This search covers 11 crystals that contain bismuth. The goal is a band gap of 3.68 eV, within 0.10 eV. Each candidate is calculated in turn with r2SCAN in the unnamed plane-wave code. Previously calculated values of the formation energy are shown below. Each row is one candidate.

```
candidate	structure	formation energy (eV/atom)
InBi2N3	P-3m1	0.629
Ga4CdBi4S	R3m	-0.158
NaBiO2	P2_1/m	-1.343
Ca4Bi2O	I4/mmm	-1.732
Rb2KBi	F-43m	-0.486
ScGeBiTe4	Cccm	-0.491
LiSn2BiO6	P4/mmm	-1.535
Li4MgBi3	I4/mmm	-0.359
NaZr2BiO6	R3	-2.818
Sc2AlBiO6	P-6m2	-2.749
BaBiO3	C2/m	-1.994
```

The choice of candidate relies on earlier results for crystals that contain bismuth. In those results, the band gap is mostly smaller where the formation energy is higher. For ScGeBiTe4, the first candidate, the band gap is 0.00 eV. The value is too low. The next crystal, NaZr2BiO6, has a lower formation energy of -2.818 eV/atom. The result is 3.71 eV. The search is complete after two runs. This crystal meets the target.